Here is the search for a mean nearest-neighbour distance of 2.5419 Å, within 0.0200 Å, among 11 crystals of two elements. The mean nearest-neighbour distance was calculated for one candidate at a time, with PBE+D4 in VASP 6.6.1. We already have the mean atomic mass for all of them, as listed here.

| candidate | mean atomic mass (u) |
|---|---|
| BiSb (P2/m) | 165.4 |
| MgZn (WC type) | 44.8 |
| GaS (P6_3/mmc) | 50.9 |
| ZnSe (NiAs type) | 72.2 |
| CdS (zinc blende) | 72.2 |
| AuBr (P4_2/ncm) | 138.4 |
| BiSb (rock salt) | 165.4 |
| CdS (rock salt) | 72.2 |
| MgI2 (CdI2 type) | 92.7 |
| BiSb (wurtzite) | 165.4 |
| AlP (zinc blende) | 29.0 |

Past results for crystals of two elements show the mean atomic mass and mean nearest-neighbour distance rising together for the most part, with a higher mean atomic mass generally meaning a larger mean nearest-neighbour distance. That shaped the order of the search. For BiSb (wurtzite), the first candidate, the mean nearest-neighbour distance came out as 2.9691 Å. With the result too high, I turned to MgI2, which has a lower mean atomic mass (92.7 u), and obtained 2.9131 Å. Too high, so I moved to a crystal with a lower mean atomic mass, namely AlP (29.0 u), which gave 2.3600 Å. Going by a straight line through the last two results, the target should lie at a mean atomic mass near 49.9 u. I chose GaS (50.9 u), the closest of those not yet tried, and got 2.3360 Å. The value for GaS moved away from the target rather than towards it, a sign that the mean atomic mass alone doesn't decide things. Being below the target, this pointed towards a higher mean atomic mass, so I took CdS (zinc blende) next, with a mean atomic mass of 72.2 u, and got 2.5372 Å. So this is the crystal in question, and the search ended after five runs.